# Finding the biaxial strain in the (0001) plane that gives AuPd (R-3m) a chosen density

The biaxial strain in the (0001) plane is adjusted until the density of AuPd (R-3m) lies within 0.020 g/cm³ of 16.114 g/cm³. Each run uses PBEsol as implemented in VASP. Runs could be carried out at -1, -0.5, 0, +0.5 and +1 % and at no other setting.

A first calculation is made at +1 %. It yields 15.857 g/cm³. The value obtained so far was too low. It is known that stretching a crystal usually lowers its density. The next run therefore used 0 %, on the side this points to. It gave 16.005 g/cm³. The target has not yet been reached in this direction. Continuing to -0.5 % gives 16.082 g/cm³. A larger step in the same direction is needed. The run at -1 % gives 16.162 g/cm³. The target of 16.114 g/cm³ is not reached within the tolerance by any available setting. It lies between the results for -1 % and -0.5 %, which are neighbours in the range. The result for -0.5 % is nearer, at 16.082 g/cm³. A linear estimate puts the target at about -0.70 %.

All runs are collected in the following table. They appear in the order in which they were carried out.

```json
[
  {"strain (%)": 1, "density (g/cm³)": 15.857},
  {"strain (%)": 0, "density (g/cm³)": 16.005},
  {"strain (%)": -0.5, "density (g/cm³)": 16.082},
  {"strain (%)": -1, "density (g/cm³)": 16.162}
]
```